At which pressure does MnSnO3 (R-3) attain a mean nearest-neighbour distance of 2.012 Å, within 0.002 Å? The question was addressed by a series of rigid-ion Morse calculations in LAMMPS. Runs can be carried out at 0, 3, 6, 9 and 12 GPa and at no other settings.

The first setting tested was 0 GPa, giving 2.043 Å. It is known that pressure usually brings the atoms closer together. Because the current value is too high, 6 GPa was chosen next, and it yielded 2.021 Å. A straight line through the last two runs reaches the target at about 8.5 GPa. The nearest available setting, 9 GPa, gave 2.011 Å. With this result inside the tolerance, the search was concluded after three runs.